# Crystals of space group Imma: selection by minimum direct gap

Search across 10 crystals of space group Imma. Target minimum direct gap: 1.01 eV ± 0.10 eV. Each candidate is run with r2SCAN in VASP 6.6.1. Earlier calculations supply mean nearest-neighbour distance for all candidates, listed below.

\begin{tabular}{lr}
\hline
candidate & mean nearest-neighbour distance (Å) \\
\hline
LaHfNO2 & 2.145 \\
CdPb3Te4 & 3.098 \\
ZrSeS & 2.613 \\
BaPdS2 & 2.608 \\
LaAlO3 & 2.020 \\
LiBiI4 & 3.045 \\
Ca3SiSe & 2.854 \\
ScAlO3 & 1.914 \\
Si2GeN4 & 1.823 \\
Ba2Ta2O7 & 2.084 \\
\hline
\end{tabular}

For crystals of space group Imma, a larger mean nearest-neighbour distance has mostly gone with a smaller minimum direct gap in earlier results. That trend steers the selection.

Run 1, Ba2Ta2O7: 3.65 eV. The result is above target, so LiBiI4, with a larger mean nearest-neighbour distance of 3.045 Å, is next. It gives 2.16 eV. This is too high, so a crystal with a larger mean nearest-neighbour distance comes next: CdPb3Te4, whose mean nearest-neighbour distance is 3.098 Å. It gives 1.06 eV. This crystal is the one the search was looking for.